### Tuning the mean nearest-neighbour distance of Ca3GeS (Imma) by strain along [010] under uniaxial stress

The aim was to find the strain along [010] under uniaxial stress at which the mean nearest-neighbour distance of Ca3GeS (Imma) reached 2.7041 Å, within 0.0010 Å. This was done with LDA calculations in CP2K 2026.2. The calculations were restricted to the settings -4.5, -3, -1.5 and 0 %, and no other values were accessible.

The first value obtained, at 0 %, was 2.7279 Å.

The result up to this point had been too high. As stretching a crystal usually moves its atoms apart, -1.5 % lay on the side that should correct this, and it gave 2.7197 Å.

A linear estimate from the last two runs put the target at about -4.4 %, so the next run was made at the nearest available setting, -4.5 %. It gave 2.7039 Å.

This met the target: at -4.5 %, the result was 2.7039 Å.